Among 10 crystals of space group I-42m, we looked for one with a formation energy of −3.648 eV/atom, allowing 0.100 eV/atom, and evaluated the candidates one by one with r2SCAN in VASP.

For each candidate the volume per atom is already known from earlier calculations:

```
candidate   volume per atom (Å³)
ScGaAg2S4                  22.80
ScTi2CuO6                  10.51
In2CdGeAs4                 26.89
Cu2AgSbS4                  20.82
LuYAl2O6                    9.93
BaAg2GeSe4                 26.89
Cu2HgGeTe4                 28.68
GaCu2AgSe4                 22.35
Ga4Sb3As                   27.22
Ga4SbAsP2                  22.81
```

In earlier results for crystals of space group I-42m, the formation energy was mostly higher where the volume per atom was larger. The search uses this as a guide.

The search began with Cu2AgSbS4, with a result of −0.276 eV/atom. Too high, so a smaller volume per atom was needed next. LuYAl2O6, with a volume per atom of 9.93 Å³, yields −3.619 eV/atom. This is within the tolerance, so the crystal sought has been found after two runs.